## Search among films that contain titanium for a target density of states at the Fermi level

Among 8 films that contain titanium, one with a density of states at the Fermi level of 0.379 states/eV per atom, within 0.010 states/eV per atom, was sought. Candidates were calculated one after another with PBEsol in the unnamed plane-wave code.

The mean nearest-neighbour distance of each candidate was known from earlier calculations and is listed below.

| candidate | crystal structure | film | mean nearest-neighbour distance (Å) |
|---|---|---|---|
| TiN(110) | rock salt | 8.9 Å | 2.03 |
| Ti2N(101) | I4_1/amd | 11.2 Å | 2.00 |
| HfTiGe2(010) | P2_1/m | 7.6 Å | 2.57 |
| HfTi2TaSi4(010) | – | 10 Å, Hf at the surface | 2.48 |
| TiTaSi2(010) | Pmc2_1 | 10.0 Å | 2.46 |
| Ti2TaVSi4(010) | – | 10 Å, V at the surface | 2.45 |
| Ti2Nb3Si5C10(11-20) | – | 8 Å, Ti at the surface | 1.90 |
| Ti3Ag(111) | Cu3Au type | 9.3 Å | 2.79 |

Earlier results for films that contain titanium showed that those with a larger mean nearest-neighbour distance mostly had a higher density of states at the Fermi level. This trend guided the choice of candidates.

The first calculation, for TiTaSi2(010), returned 0.515 states/eV per atom. Too high. A smaller mean nearest-neighbour distance was sought, and Ti2TaVSi4(010), at 2.45 Å, gave 0.445 states/eV per atom. Since the value exceeded the target, TiN(110) was chosen for its smaller mean nearest-neighbour distance of 2.03 Å. Its result was 0.374 states/eV per atom. With this result inside the tolerance, the crystal was identified and no further candidates were examined. The search used three runs.